The aim was to find the strain along [100] under uniaxial stress at which the transverse strain of Ti2WMoSi4 (Pmm2) reached 0.376 %, within 0.040 %. Calculations with PBEsol in VASP were used. Runs were possible only at -1, -0.5, +0.5 and +1 %.

A first calculation at -0.5 % returned 0.196 %. The value so far was too low. Since a crystal that is stretched in one direction usually shrinks across it, the next run used -1 %, which gave 0.389 %. This was within the tolerance, and the search for 0.376 % ended after two runs.